# Matching a target longitudinal speed of sound within crystals of space group P3m1

We are looking for a crystal among 15 crystals of space group P3m1 with a longitudinal speed of sound of 3.69 km/s, give or take 0.10 km/s. Each candidate is calculated in turn with SevenNet-0 in SevenNet.

Earlier calculations give the volume per atom for each candidate:

```
candidate,volume per atom (Å³)
AlGaInAs3,25.6
Fe2Co5Ni3,10.5
Li6Ga5Cd,15.9
Mg3Se2S,25.7
Li3LaBiP,21.3
ZrHfNbN3,11.7
ZrHfTiN3,11.2
YScAl2In2N6,11.6
BaSrPbF6,18.5
EuZn2AsP,21.0
Mg5HgSe2S4,25.0
Mn3TeS2,25.3
AlCuTe2,28.0
Cd6SeS5,26.9
YAlN2,14.6
```

The choice is guided by a trend seen in earlier results for crystals of space group P3m1: the ones with a larger volume per atom mostly have a lower longitudinal speed of sound.

1. Starting with Mg5HgSe2S4, we get 4.51 km/s.
2. To bring the value down, we choose a crystal with a larger volume per atom, namely AlCuTe2 (28.0 Å³). The result is 3.68 km/s.

This is close enough to the target of 3.69 km/s, so the search ends with this crystal after two runs.